## Dependence of the volume per atom of InCuC2O6 (R-3) on the biaxial strain in the (0001) plane and search for a target value

Runs at different values of the biaxial strain in the (0001) plane were performed with SevenNet-l3i5 in SevenNet in order to bring the volume per atom of InCuC2O6 (R-3) to 10.790 Å³, within 0.010 Å³. Runs can be carried out at 0, +0.75, +1.5 and +2.25 % and at no other settings.

The search is started at +1.5 %, which yields 10.859 Å³. It is known that stretching a crystal usually gives it more volume. With the value so far too high, 0 % was therefore calculated next, giving 10.718 Å³. The last two runs define a straight line that meets the target near +0.77 %. The closest setting that can be used is +0.75 %, which gives 10.786 Å³. This is within the tolerance of the target, 10.790 Å³, and the search was ended after three runs.